**Screening crystals that contain bismuth for a target band gap**

Which of 10 crystals that contain bismuth has a band gap of 1.75 eV, to within 0.10 eV? We calculate the band gap for one candidate at a time, using r2SCAN in the unnamed plane-wave code.

Before we start, here is the mean atomic mass of each candidate, which is known in advance.

<table>
<tr><th>candidate</th><th>structure</th><th>mean atomic mass (u)</th></tr>
<tr><td>BaBiAsO6</td><td>P312</td><td>57.47</td></tr>
<tr><td>Sr2TaBiO6</td><td>Pmm2</td><td>66.12</td></tr>
<tr><td>ScAlBi2O6</td><td>R3</td><td>58.59</td></tr>
<tr><td>SrBiAsO6</td><td>P312</td><td>51.95</td></tr>
<tr><td>In2Bi</td><td>P6/mmm</td><td>146.21</td></tr>
<tr><td>Sr2ScBiO6</td><td>R-3</td><td>52.52</td></tr>
<tr><td>GaBiTeO6</td><td>P312</td><td>55.81</td></tr>
<tr><td>KBiS2</td><td>R-3m</td><td>78.05</td></tr>
<tr><td>AlInBiP</td><td>R3m</td><td>95.44</td></tr>
<tr><td>GaBiO3</td><td>I4/mcm</td><td>65.34</td></tr>
</table>

Earlier results for crystals that contain bismuth show that those with a higher mean atomic mass mostly have a smaller band gap. We use this to guide our choice.

We start with ScAlBi2O6, whose band gap comes out as 2.15 eV.

Too high. Following the rule of thumb, we move to a higher mean atomic mass and try Sr2TaBiO6 (66.12 u), which gives 2.09 eV.

Since the value is too high, we look for a higher mean atomic mass. KBiS2 has 78.05 u, and its result is 1.78 eV.

This is within the tolerance, so this crystal is the one we were looking for.